The share of Ge replaced by Si at which the lattice parameter b of GeP (single layer) attains 20.6739 Å, to within 0.0400 Å, is to be determined. For this purpose, calculations are carried out with PBEsol+D3 using SIESTA. The settings open to calculation are restricted to 0, 16.7, 66.7, 83.3 and 100 %.

A value of 21.1869 Å results from the first run, at 0 %. The first run was made at the outermost setting available, and the value it gave lies above the target. Only settings on one side therefore remain, and the next run is made at 66.7 %, which gives 20.6460 Å. With this result the target of 20.6739 Å is reached within the tolerance, and the search is ended. If the runs are interpolated, exactly 20.6739 Å corresponds to about 63.3 %.